**Finding the pressure that gives CoNiRuSi6 (Imm2) a target mean nearest-neighbour distance**

Target: a mean nearest-neighbour distance of 2.2792 Å for CoNiRuSi6 (Imm2), to within 0.0030 Å, by varying the pressure. Calculations were done with PET-OMat-S in UPET. The settings open to us are limited to 0, 4, 8 and 16 GPa.

At 0 GPa the result is 2.3476 Å. Because pressure usually brings the atoms closer together, a result that is too high calls for a move towards 4 GPa. That run gives 2.3287 Å.

The last two points, joined by a straight line, meet the target at about 14.5 GPa. We used 16 GPa, the nearest setting, which gives 2.2807 Å. This is close enough to 2.2792 Å, and the search ends after three runs.

The table below summarises each run in turn, in the order carried out.

| pressure (GPa) | mean nearest-neighbour distance (Å) |
|---|---|
| 0 | 2.3476 |
| 4 | 2.3287 |
| 16 | 2.2807 |